Selecting from crystals of space group Imm2 by mean nearest-neighbour distance

The aim is to find which of 12 crystals of space group Imm2 has a mean nearest-neighbour distance of 2.448 Å, within 0.020 Å. The mean nearest-neighbour distance is calculated for one candidate at a time with MACE-MPA-0 in MACE.

Known values of mean atomic mass for all candidates are listed here.

```json
[
  {"candidate": "CdSn2TeSe2", "mean atomic mass (u)": 106},
  {"candidate": "ZrTiCrN3", "mean atomic mass (u)": 39},
  {"candidate": "ZrHf2Ti2N5", "mean atomic mass (u)": 61},
  {"candidate": "Al4InAs2P3", "mean atomic mass (u)": 47},
  {"candidate": "MgZn4S3O2", "mean atomic mass (u)": 41},
  {"candidate": "Zn2Hg2SnS5", "mean atomic mass (u)": 81},
  {"candidate": "TiVMoN3", "mean atomic mass (u)": 39},
  {"candidate": "Rb2Al2As2O7", "mean atomic mass (u)": 37},
  {"candidate": "Hf2SiC", "mean atomic mass (u)": 99},
  {"candidate": "In2BAs3", "mean atomic mass (u)": 78},
  {"candidate": "ScTaPb2O6", "mean atomic mass (u)": 74},
  {"candidate": "Cu2SiTe3", "mean atomic mass (u)": 90}
]
```

In earlier results for crystals of space group Imm2, the mean atomic mass and the mean nearest-neighbour distance mostly rise together: a higher mean atomic mass comes with a larger mean nearest-neighbour distance. This is used to select candidates. Starting with Cu2SiTe3, the result is 2.565 Å. Since the value is above the target, a crystal with a lower mean atomic mass is chosen next. This is In2BAs3 (78 u), which gives 2.317 Å. Joining the two most recent results by a straight line indicates a mean atomic mass of about 84 u. Among those left, Zn2Hg2SnS5 (81 u) lies nearest and gives 2.459 Å. The value falls inside the tolerance. This is the crystal the search was for.